Volume per atom of NiAs (NiAs type) as a function of biaxial strain in the (0001) plane

For NiAs (NiAs type), we look for the biaxial strain in the (0001) plane that gives a volume per atom of 14.228 Å³ within 0.020 Å³. The volume per atom is calculated with PBEsol, using VASP 6.6.1. Only the following settings can be used in a run: 0, +0.75, +1.5 and +2.25 %.

The first setting tried is 0 %, which gives 13.886 Å³.

The next run uses +1.5 % and gives 14.116 Å³. This choice follows from two facts: the value so far is too low, and stretching a crystal usually gives it more volume.

The linear estimate from the last two runs is about +2.23 %. At +2.25 %, the nearest available setting, the result is 14.238 Å³.

This is within the tolerance, so the search ends.